Among 12 crystals of two elements, one with a band gap of 1.23 eV, within 0.20 eV, is sought. Calculations use LDA in GPAW with local orbitals, for one candidate at a time. All structures were first relaxed with r2SCAN+D3(BJ). The calculations here used those structures. The table below gives the known mean atomic mass of each candidate.

```
candidate          mean atomic mass (u)
GaSe (P-6m2)                      74.35
ZrS2 (CdI2 type)                  51.78
HfSe2 (CdI2 type)                112.14
BiS2 (P6_3/mmc)                   91.03
BeS (P-3m1)                       20.54
PbF4 (C2/c)                       56.64
InSe (P-6m2)                      96.90
AlSe (P-6m2)                      52.98
TiSe2 (CdI2 type)                 68.60
TeI2 (rutile)                    127.13
H2S (P4_2nm)                      11.36
GeF4 (C2/c)                       29.72
```

For crystals of two elements, a higher mean atomic mass mostly goes with a smaller band gap. The search uses this trend to pick candidates.

The search begins with HfSe2, which gives a band gap of 0.30 eV. The value falls short of the target. A lower mean atomic mass is called for. InSe has 96.90 u and gives 0.18 eV. The result for InSe moved away from the target. This goes against the rule of thumb. So the mean atomic mass is not all that counts. The search goes on. Since the result is too low, GaSe comes next. Its mean atomic mass of 74.35 u is lower. The calculation gives 0.74 eV. The last two results define a straight line. It meets the target at a mean atomic mass of about 54.62 u. AlSe, at 52.98 u, is nearest among those left. It yields 1.16 eV. This crystal meets the target of 1.23 eV. No more candidates need testing.